From 10 sheets that contain aluminium, a crystal with a band gap of 1.7 eV, within 0.1 eV, is to be found. Candidates are calculated singly with PBEsol in GPAW. Values of mean nearest-neighbour distance already calculated for the candidates are collected in the following table.

```
candidate,mean nearest-neighbour distance (Å)
AlGa2In3S6,2.415
Al3GaTe2Se2,2.532
Al3GaTeSeS2,2.417
Al3Ga5Te4Se2S2,2.459
AlPTe2Se2,2.557
Al5InTe3Se3,2.534
AlInTe2Se,2.768
AlGa2Sb3Te9,2.842
AlGaAu2Te2Se2,2.529
Al8Te4Se3S,2.517
```

The choice is guided by a trend seen in earlier results for sheets that contain aluminium: as the mean nearest-neighbour distance rises, the band gap mostly falls.

1. AlGa2In3S6 is calculated first, giving 2.2 eV.
2. Too high. A larger mean nearest-neighbour distance is chosen next, that of Al8Te4Se3S (2.517 Å), which yields 1.3 eV.
3. The linear estimate based on the last two results is a mean nearest-neighbour distance of 2.472 Å. Al3Ga5Te4Se2S2, with 2.459 Å, is the closest candidate left, and 1.7 eV is obtained.

The search among the crystals ends here, since this one fulfils the condition.